**Search over strain along [001] under uniaxial stress for a target uniaxial stress in NaAgO (I4/mmm)**

Goal: find the strain along [001] under uniaxial stress at which NaAgO (I4/mmm) has a uniaxial stress of -0.7 GPa within 0.1 GPa, using PBE calculations in Quantum ESPRESSO. At settings other than -2, -1, +1 and +2 %, no runs can be done.

With +2 % as the starting point, the value is 1.1 GPa. So far the result is too high. Because more stretching needs more tensile stress, the search turns to -1 %. The run there gives -0.7 GPa. This falls within the tolerance, so the search for -0.7 GPa ends with two runs.